Which biaxial strain in the (10-10) plane gives FeNiPdPt (R3m) a strain normal to the plane of 1.95 %, within 0.20 %? We find out by calculation with PET-OMat-S in UPET 0.3.1. Runs are available only at -2, -1, +1 and +2 %.

At -1 %, the first run yields 0.97 %. At this point the value is too low. A known fact helps here: a crystal that is stretched in a plane usually gets thinner across it. It points the search toward -2 %. The value for -2 % is 2.06 %.

That result is close enough to the target of 1.95 %. The search stops here. Interpolation gives about -1.90 % as the setting for exactly 1.95 %.